Target density of Ge4Te3S (Pm) and the corresponding strain along [001] under uniaxial stress

The aim is to establish, by rev-vdW-DF2 calculations in VASP, the strain along [001] under uniaxial stress at which the density of Ge4Te3S (Pm) equals 5.506 g/cm³ to within 0.007 g/cm³. Calculations can only be run at the following settings: -1, 0, +1 and +2 %.

A first calculation at 0 % yields 5.557 g/cm³. It is known that stretching a crystal usually lowers its density. As the present value is too high, the next run uses +1 %, which returns 5.506 g/cm³. This meets the target of 5.506 g/cm³ within tolerance. The search is complete after two runs.